Using PET-OMat-S in UPET, we search for the pressure that brings the lattice parameter c of ScCu2 (I4/mmm) to 8.27 Å, accepting any result within 0.01 Å. We can run the calculation at 0, 2.5, 5 and 10 GPa, but not at settings between these values.

A first run at 0 GPa yields 8.39 Å. Our current value was too high. Physics helps here: pressure usually shortens the lattice parameters. That fixes the side of the next setting, 2.5 GPa, and the run there gave 8.33 Å. Taking a straight line through the last two runs, we expect the target near 5.0 GPa. The run at 5 GPa, the nearest setting available, gives 8.27 Å. The value is within the tolerance, and we stopped the search at this point, after three runs in total.